The aim is to find the thickness of a film with (10-10) faces at which the minimum direct gap of ZnTe (wurtzite) reaches 1.576 eV, within 0.030 eV. This is determined by calculations with PBEsol in GPAW 26.7.0. No settings other than 3.7, 7.4, 11.1 and 14.8 Å are accessible in the calculations.

An initial calculation at 7.4 Å resulted in 1.768 eV. As the result lies above the target and the trend is not yet known, a second point was calculated at 14.8 Å, with the result 1.570 eV. This is within the tolerance of the target, and the search was ended after two runs.